**Selecting a crystal from films with (001) faces that contain tungsten by its work function**

The task is to find, among 10 films with (001) faces that contain tungsten, one with a work function of 3.936 eV to within 0.030 eV. I run PBE in GPAW 26.7.0 for one candidate after another.

From earlier calculations I already have the mean nearest-neighbour distance for every candidate:

| candidate | crystal structure | film | mean nearest-neighbour distance (Å) |
|---|---|---|---|
| NbW(001) | P2_1/m | 15.9 Å | 2.719 |
| V2WB3(001) | – | 9 Å, W at the surface | 2.005 |
| WSi2(001) | – | 8 Å, Si at the surface | 2.587 |
| WB(001) | Cmcm | 10.9 Å | 2.071 |
| NbW2(001) | I4/mmm | 4.8 Å | 2.678 |
| W7Mo2(001) | – | 14 Å, Mo at the surface | 2.704 |
| TaNbWGe6(001) | – | 14 Å, W at the surface | 2.600 |
| HfWMoSi6(001) | – | 10 Å, Hf at the surface | 2.565 |
| V2WGe6(001) | C222 | 13.3 Å | 2.544 |
| HfTaWC3(001) | – | 10 Å, W at the surface | 2.189 |

In earlier results for films with (001) faces that contain tungsten, the work function mostly went down when the mean nearest-neighbour distance went up. This guides the search.

The first candidate is WB(001), with a work function of 4.530 eV. That is too high, so I take a crystal with a larger mean nearest-neighbour distance next: V2WGe6(001), whose mean nearest-neighbour distance is 2.544 Å. It gives 4.357 eV. Too high, so I move to a larger mean nearest-neighbour distance and pick NbW(001) (2.719 Å). The result is 3.697 eV. From the last two results, a linear estimate puts the target at a mean nearest-neighbour distance of about 2.656 Å. Among the remaining crystals, NbW2(001) is closest with 2.678 Å. It gives 3.942 eV. This is the crystal I was looking for, so the search ends here.